**The elastic constant C13 across crystals that contain mercury: a search for one value**

Among 13 crystals that contain mercury, we look for one with an elastic constant C13 of 10.34 GPa, within 1.00 GPa. We calculate candidates one by one with PET-MAD-S 1.6+D3(BJ) in UPET. Earlier calculations give the volume per atom of each candidate:

```
candidate           volume per atom (Å³)
CdHg4S5 (R3m)                     25.563
Zn2Cd3HgSe6 (P3m1)                26.438
KHgSb (P6_3/mmc)                  33.033
Zn4HgSe2S3 (R3m)                  21.697
Cd3Hg2Se2S3 (R3m)                 26.606
CdHg4Te5 (R3m)                    34.790
CdHgI4 (P-4m2)                    40.314
MgZnHgS3 (P3m1)                   22.346
MgCdHgS3 (P3m1)                   24.338
Cd4HgTe3Se2 (R3m)                 32.143
Zn2BeHg2Te5 (R3m)                 29.468
Zn2CdHgS4 (P3m1)                  22.159
Hg5Se2S3 (R3m)                    27.084
```

Earlier results for crystals that contain mercury show that those with a larger volume per atom mostly have a lower elastic constant C13. We use this to guide the choice.

Our first choice, Cd3Hg2Se2S3, yields 42.46 GPa. Since the value lies above the target, we move to a larger volume per atom and take CdHgI4, at 40.314 Å³. It yields 10.89 GPa. This crystal meets the requirement, and we end the search.